Biaxial strain in the (001) plane as a means of setting the volume per atom of GaCuSe2 (I-42d)

At which biaxial strain in the (001) plane does the volume per atom of GaCuSe2 (I-42d) reach 21.535 Å³, within 0.030 Å³? Calculations with PET-OMAD-S in UPET are used to answer this. Calculations are available at -1.6, -0.8, 0, +0.8 and +1.6 % and at no other settings.

The search opens with a run at -1.6 %, which gives 21.228 Å³. The value so far is too low. Since stretching a crystal usually gives it more volume, the next setting is -0.8 %, which gives 21.358 Å³.

A straight line through the last two runs reaches the target at about +0.29 %. The nearest available setting is 0 %, which gives 21.484 Å³. Still short of the target after a step in the correct direction, the search continues at +0.8 %, which gives 21.610 Å³. Although the results for the neighbouring settings 0 % and +0.8 % enclose the target of 21.535 Å³, both remain outside the tolerance. The best of them is 0 %, which gives 21.484 Å³. By linear interpolation the target would be reached at about +0.32 %.

Gathered here, in the order of their execution, are all the runs described in this section.

| strain (%) | volume per atom (Å³) |
|---|---|
| -1.6 | 21.228 |
| -0.8 | 21.358 |
| 0 | 21.484 |
| 0.8 | 21.610 |